Task: find the share of Pb replaced by Sn at which the Poisson's ratio of PbTe (rock salt) reaches 0.239, within 0.001. Calculations with PBE in VASP answer this. The available settings are 0, 25, 50 and 75 %, and nothing in between can be run.

A first calculation at 0 % returns 0.247. Already at an end of the range, the first run gave a value that is too high. That leaves settings on one side only. Next is 25 %, which gives 0.244. A straight line through the last two runs reaches the target near 67 %. The nearest available setting is 75 %, which gives 0.234. From the last two runs, a linear estimate gives roughly 50 %. 50 % is the nearest setting on offer, and it yields 0.239. That is within the tolerance of the target, so the search ends.

For reference, the runs in the order they were carried out:

| share replaced (%) | Poisson's ratio |
|---|---|
| 0 | 0.247 |
| 25 | 0.244 |
| 75 | 0.234 |
| 50 | 0.239 |